# Finding the biaxial strain in the (10-10) plane that gives Fe (hcp) a chosen maximum zone-centre phonon frequency without LO shift

At which biaxial strain in the (10-10) plane does the maximum zone-centre phonon frequency without LO shift of Fe (hcp) come to 141.36 cm⁻¹, within 4.00 cm⁻¹? This is answered with SevenNet-0 in SevenNet. Values can be obtained at 0, +0.75, +1.5 and +2.25 %, but not in between.

The search starts at 0 %. This gives 217.82 cm⁻¹. Too high a result at the end of the range leaves only one direction open. The first run gave such a result. The next run therefore uses +1.5 %. It yields 163.14 cm⁻¹.

A linear estimate from the last two runs puts the target near +2.10 %. The closest available setting is +2.25 %, which gives 142.22 cm⁻¹. The result is close enough to the target. The search took three runs.

For reference, the runs are listed below in the order in which they were made.

| strain (%) | max. phonon at Γ, no LO shift (cm⁻¹) |
|---|---|
| 0 | 217.82 |
| 1.5 | 163.14 |
| 2.25 | 142.22 |